This section determines the pressure at which Pd (fcc) attains a density of states near the Fermi level of 1.973 states/eV per atom, within 0.004 states/eV per atom, using r2SCAN calculations carried out in the unnamed plane-wave code. Calculations are available at 0, 2, 4, 6 and 8 GPa and at no other settings.

The first run, at 2 GPa, gives 2.038 states/eV per atom. With only one value, and that one above the target, the direction of the next step is not yet known. A run at 6 GPa is therefore added, giving 1.994 states/eV per atom. A linear estimate from the last two results puts the target near 7.9 GPa. The closest setting that can be used is 8 GPa, where the result is 1.974 states/eV per atom. The target of 1.973 states/eV per atom is thereby met within the tolerance, after three runs in all.

In the table below, the runs are listed once more, in the order in which they were performed.

<table>
<tr><th>pressure (GPa)</th><th>DOS within 0.2 eV of the Fermi level (states/eV per atom)</th></tr>
<tr><td>2</td><td>2.038</td></tr>
<tr><td>6</td><td>1.994</td></tr>
<tr><td>8</td><td>1.974</td></tr>
</table>